For Ta2SiGe (Pmm2), we look for the strain along [010] under uniaxial stress at which the mean nearest-neighbour distance comes to 2.681 Å, allowing 0.001 Å either way. We use PBEsol in VASP for each calculation. For this question, the runs are limited to 0, +0.5, +1 and +1.5 %. Other settings cannot be computed here.

At +1.5 %, the first calculation gives 2.685 Å. The current result is too high. We can use what we know, namely that stretching a crystal usually moves its atoms apart, to pick +1 % as the next setting. It gives 2.681 Å. This result is within the tolerance, and we are done after two runs.